The aim of this search is to identify, among 8 crystals of space group P4/mmm, one whose shear modulus equals 26.2 GPa to within 0.9 GPa. Each candidate was calculated individually with VASP 6.6.1 at the rev-vdW-DF2 level.

Earlier calculations provide the mean nearest-neighbour distance for every candidate. These values are collected in the following table.

| candidate | mean nearest-neighbour distance (Å) |
|---|---|
| AlAuS2 | 2.5581 |
| ScHfN2 | 2.2462 |
| Ge2TeSe | 2.9132 |
| Sn2TeSe | 3.1053 |
| Cd2TeSe | 2.9463 |
| CdFeO2 | 2.0704 |
| Ge2SeS | 2.7675 |
| Pb2TeSe | 3.1782 |

The choice of the next candidate draws on earlier results for crystals of space group P4/mmm, in which a larger mean nearest-neighbour distance was mostly accompanied by a lower shear modulus.

For ScHfN2, taken first, the result is 185.4 GPa. This is too high, so a crystal with a larger mean nearest-neighbour distance was chosen next: Pb2TeSe, with a mean nearest-neighbour distance of 3.1782 Å. It gives 26.1 GPa. The search thus ends with this crystal, whose value agrees with the target of 26.2 GPa within the tolerance.